### Tuning the density of PbS (rock salt) by biaxial strain in the (001) plane

The aim is to find the biaxial strain in the (001) plane at which PbS (rock salt) has a density of 7.351 g/cm³ to within 0.030 g/cm³. Each run is a PBEsol calculation in CP2K 2026.2. The accessible settings are limited to 0, +1, +2 and +3 %.

The first run, at 0 %, gives 7.433 g/cm³.
The current value is too high. It is known that stretching a crystal usually lowers its density. Accordingly, +2 % comes next and yields 7.174 g/cm³.
By a linear estimate, the target lies at about +0.6 %. The next run uses +1 %, the nearest available, and gives 7.301 g/cm³.
No available setting reaches the target of 7.351 g/cm³ within the tolerance. The target lies between the results at the neighbouring settings 0 % and +1 %, but neither is close enough. The closest is +1 %, with 7.301 g/cm³. A straight line between the two results reaches 7.351 g/cm³ at about +0.6 %.